Here the target is a volume per atom of 22.4 Å³ for Si3Ge4Sn (Cm), within 0.1 Å³, and the quantity we vary is the biaxial strain in the (100) plane. Calculations are done with r2SCAN in the unnamed plane-wave code. Keep in mind that calculations are available only at -1.5, -0.75, 0, +0.75 and +1.5 %, so the answer has to be one of these settings.

We start at 0 % and obtain 23.1 Å³. So far the result is too high. Recall that stretching a crystal usually gives it more volume. Following that, we try −0.75 % next and obtain 22.8 Å³. Fitting a straight line to the last two results suggests −1.75 %. Rounding to the nearest available setting, we run −1.5 % and get 22.5 Å³. That is within the tolerance, which ends the search after three runs.